We searched for the strain along [1-100] under uniaxial stress that brought the mean nearest-neighbour distance of ZrTi6N7 (R-3m) to 2.1311 Å, within 0.0005 Å, using PBE calculations performed with Quantum ESPRESSO. The grid of settings comprised -0.75, 0, +0.75 and +1.5 % only.

Starting at 0 %, we obtained 2.1394 Å.

Because stretching a crystal usually moves its atoms apart, and the result up to that point was too high, −0.75 % was chosen next. It gave 2.1311 Å. This agreed with the target of 2.1311 Å within the tolerance, and no more runs were needed after two runs.